# Target lattice parameter c for CdAs2 (I4_122): search over share of Cd replaced by Hg

This search targets a lattice parameter c of 4.743 Å, within 0.005 Å, for CdAs2 (I4_122), varying the share of Cd replaced by Hg. All runs use r2SCAN in VASP. Runs can be performed at 0, 25, 50, 75 and 100 %, and at no other setting.

Starting at 100 %, the calculation returns 4.812 Å. The first run used the extreme setting at one end of the available range, and its value was already too high. Only settings on one side of it could therefore bring the value down, and the next run used 75 %, which gave 4.776 Å. Linear estimation from the last two runs places the target near 52 %. The closest available setting, 50 %, gives 4.746 Å. This meets the target within the tolerance. In total, three runs were needed.